For Cu2SiS3 (Cmc2_1), where does the band gap hit 1.24 eV, to within 0.01 eV, as we vary the biaxial strain in the (001) plane? We find out with PBEsol+D3(BJ) in Quantum ESPRESSO. The geometries used here come from an earlier relaxation with HSE06. Now, runs can be done at -3, -2, -1 and 0 %, but not at any other setting.

Beginning at 0 %, the result is 1.27 eV. The first run lay at the limit of the available settings, and its value is too high. Of the settings left, −2 % is taken next. The result is 1.20 eV. Drawing a straight line through the last two points puts the target near −0.9 %, so we go to −1 %, the closest available setting, and get 1.24 eV. So we have hit the target of 1.24 eV within the tolerance, and it took three runs in total.